Which of 14 crystals that contain cobalt has a density of 9.9 g/cm³, to within 0.2 g/cm³? To answer this, the density is calculated with PBEsol in VASP for one candidate at a time.

The table below gives the mean atomic mass of every candidate, which is known in advance.

| candidate | mean atomic mass (u) |
|---|---|
| Ti2Al6Co2NiCu (Pmm2) | 41.48 |
| MnFeCo3Ni3 (Pmm2) | 57.96 |
| AlCoCu2 (Immm) | 53.25 |
| Co13Rh3 (Cmm2) | 67.18 |
| Mn3GaCo3Si (P4mm) | 54.93 |
| MnFe5Co2NiPt (Pm) | 70.58 |
| Fe6Co4NiPt (C2/m) | 68.71 |
| CoNiRu2 (Cm) | 79.94 |
| CoNi2Pt3 (C2/m) | 126.93 |
| MnFeCoNi (Pmmm) | 57.10 |
| MnFe6CoPt2 (P4mm) | 83.91 |
| LaCoPdSi2 (I-4m2) | 72.09 |
| CoAg (CsCl type) | 83.40 |
| Ti2Al2CoNiRh2 (Cmmm) | 59.14 |

For crystals that contain cobalt, earlier results suggest that a higher mean atomic mass usually accompanies a higher density, and the candidates are chosen with this in mind. MnFeCo3Ni3 is calculated first and gives 9.1 g/cm³. The result lies below the target. A candidate with a higher mean atomic mass is therefore selected, namely Co13Rh3, at 67.18 u, and its calculation yields 10.1 g/cm³. This identifies the crystal sought, and the search concludes after two runs.